**Search over biaxial strain in the (0001) plane for the density of In2TeC (R3m)**

Goal: find the biaxial strain in the (0001) plane at which the density of In2TeC (R3m) reaches 5.919 g/cm³, within 0.020 g/cm³. Calculated with MACE-MPA-0 in MACE. Settings are limited to -2, -1, 0, +1 and +2 %. Other values cannot be run.

Started at 0 %. Result: 6.092 g/cm³. Value too high at this point. Stretching a crystal usually lowers its density, so we try +1 % next. The run gives 6.000 g/cm³. A line through the last two points hits the target near +1.9 %. Closest option is +2 %. Got 5.912 g/cm³. +2 % works. Value 5.912 g/cm³, on target. Three runs in all.